Pressure as a control parameter for the lattice parameter a of H3SeC4 (P2_1/c)

The question addressed here is at which pressure the lattice parameter a of H3SeC4 (P2_1/c) reaches 9.181 Å, within 0.020 Å. It is answered by HSE06+D3(BJ) calculations in the unnamed code. Only the settings 0, 1.5, 3 and 6 GPa are accessible to the calculations.

The search begins at 3 GPa, where the value is 9.090 Å.

The current value is too low. It is known that pressure usually shortens the lattice parameters. The search therefore moves to 1.5 GPa, which yields 9.177 Å. The result is within the tolerance, so the search is complete after two runs.